## Which share of In replaced by Al gives In6As5P (Cm) the wanted longitudinal speed of sound

The goal is the share of In replaced by Al that brings the longitudinal speed of sound of In6As5P (Cm) to 5.531 km/s, with a tolerance of 0.080 km/s. The runs use PBE in the unnamed plane-wave code. Only the settings 33.3, 66.7, 83.3 and 100 % are available for runs.

A first run at 33.3 % returns 4.527 km/s.

The first run uses a setting at the end of the available range and gives a value that is too low. Only settings on one side remain, so the next run uses 83.3 %, which gives 5.554 km/s.

The target of 5.531 km/s is met within the tolerance, so no further run is needed.